Search over the biaxial strain in the (001) plane for a target strain normal to the plane in TaNbAl12Mo2 (Pmmm)

We determine the biaxial strain in the (001) plane at which the strain normal to the plane of TaNbAl12Mo2 (Pmmm) reaches −0.76 % within 0.10 %, using PBEsol calculations in VASP. Calculations are available only at the following settings: -3, -1.5, +1.5 and +3 %.

At +3 %, the initial calculation yields −1.51 %. It is known that a crystal that is stretched in a plane usually gets thinner across it. As the value so far is too low, the search moves to +1.5 %, which gives −0.76 %. Result: +1.5 %, giving −0.76 % (target −0.76 %). Total: two runs.